### Locating a crystal of required minimum direct gap among crystals of space group Cm

The task is to find, among 9 crystals of space group Cm, one with a minimum direct gap of 2.785 eV ± 0.090 eV. The candidates are calculated one after another with r2SCAN in the unnamed plane-wave code.

The mean atomic mass of each candidate is known beforehand. The values are:

| candidate | mean atomic mass (u) |
|---|---|
| Zn2InAgSe4 | 83.7 |
| SiC11 | 13.4 |
| Sc3AlGa2N6 | 32.1 |
| Si4GeSn2C5 | 40.2 |
| MgSn3O4 | 55.6 |
| AlGa2In3P6 | 58.1 |
| B6AsN5 | 17.5 |
| Cd2HgSeS2 | 94.8 |
| MgZn2Te2Se | 81.5 |

For crystals of space group Cm, earlier results suggest that a higher mean atomic mass usually comes with a smaller minimum direct gap, so the choice follows that trend.

The first candidate is AlGa2In3P6. Its minimum direct gap comes out as 1.524 eV. Since the value falls short of the target, we turn to a crystal with a lower mean atomic mass, B6AsN5 (17.5 u). Its result is 1.502 eV. Against the rule of thumb, B6AsN5 lies further from the target than the previous candidate. Factors other than the mean atomic mass also play a part. The search continues. A candidate with a lower mean atomic mass should bring the value up. The next one is SiC11, whose mean atomic mass is 13.4 u, and it gives 2.838 eV. This crystal is the one sought, and the search ends.